We search for the strain along [100] under uniaxial stress that gives TiGeO4 (Pmmm) an effective electron mass of 0.50 mₑ within 0.01 mₑ. The effective electron mass is calculated with PBE in Quantum ESPRESSO. Only the settings -2, -1, 0, +1 and +2 % are available for calculation.

At 0 %, the first run yields 0.48 mₑ.

The result is below the target. A second run at -1 % is needed to find the direction. It gives 0.50 mₑ.

At -1 %, the result of 0.50 mₑ meets the target. This required two runs.